Calculations with r2SCAN in GPAW locate the biaxial strain in the (001) plane that brings the density of SiGe3 (P-4m2) to 4.52 g/cm³, within 0.02 g/cm³. The computed data cover only the settings -3, -1.5, 0, +1.5 and +3 %.

Run one, at +3 %, gives 4.44 g/cm³.

The value so far is too low. Since stretching a crystal usually lowers its density, the next run uses 0 %, which gives 4.61 g/cm³.

By a straight line through the two latest runs, the target lies at about +1.6 %, so +1.5 % is next, giving 4.52 g/cm³.

The target of 4.52 g/cm³ is thus met within the tolerance.